Finding the pressure that gives NbNiSi (half-Heusler) the change in volume per atom we want

This example shows how to search for the pressure that brings the change in volume per atom of NbNiSi (half-Heusler) to -0.78 %, within 0.10 %. Each run is a revTPSS calculation in VASP. Each calculation has to use one of the settings listed here: 1.5, 3, 4.5 and 6 GPa.

Our first calculation is at 3 GPa. The result is -1.48 %. We are below the target, and we cannot tell from one result which way to go. A run at 4.5 GPa gives -2.19 %. The last two runs define a straight line, which crosses the target near 1.5 GPa. The closest setting on offer is 1.5 GPa. It gives -0.75 %. The result is close enough to the target value of -0.78 %, so no further runs are needed.